# Looking through crystals of three elements for a given effective hole mass

The task is to find, among 10 crystals of three elements, one with an effective hole mass of 1.03 mₑ (within 0.10 mₑ). Candidates are calculated one by one using MS2 in GPAW. The geometries used here had been relaxed with r2SCAN first.

Earlier calculations give the minimum direct gap for each candidate:

```
candidate	minimum direct gap (eV)
ZrGeO4 (I-4m2)	3.698
Ga3AlN4 (Cm)	2.574
TiSiC2 (P3m1)	1.227
Na2HgI4 (I-4)	2.701
MnHO2 (P2_1/c)	1.704
HfSiO4 (P-4m2)	2.995
VBO4 (I-4)	3.216
Li2HgI4 (I-4)	2.529
SnSiO4 (P321)	2.707
CsAu3Te2 (P-3m1)	2.361
```

Among crystals of three elements, a larger minimum direct gap has mostly gone with a larger effective hole mass in earlier results. That guides the choice here. For Ga3AlN4, the first candidate, the calculation gives 0.51 mₑ. The last result sits below the target. Next comes SnSiO4, with its larger minimum direct gap of 2.707 eV, and it gives 1.54 mₑ. The last result sits above the target. Next comes Na2HgI4, with its smaller minimum direct gap of 2.701 eV, and it gives 1.04 mₑ. That fits the target of 1.03 mₑ. The crystal is found after three runs.